**Minimum direct gap of HgTe (zinc blende) as a function of thickness of a film with (110) faces**

The target is a minimum direct gap of 0.410 eV for HgTe (zinc blende), within 0.020 eV. To find the thickness of a film with (110) faces that gives it, runs with PBE in GPAW 26.7.0 were made. Runs are restricted to 7.1, 9.4, 11.8 and 14.1 Å, and no intermediate settings can be computed.

At 7.1 Å, the first run gives 0.766 eV. Because the opening run already used the outermost setting and came out too high, the search could move in one direction only. The next run used 11.8 Å, with the result 0.396 eV. The target of 0.410 eV is met within the tolerance, and no further runs are needed.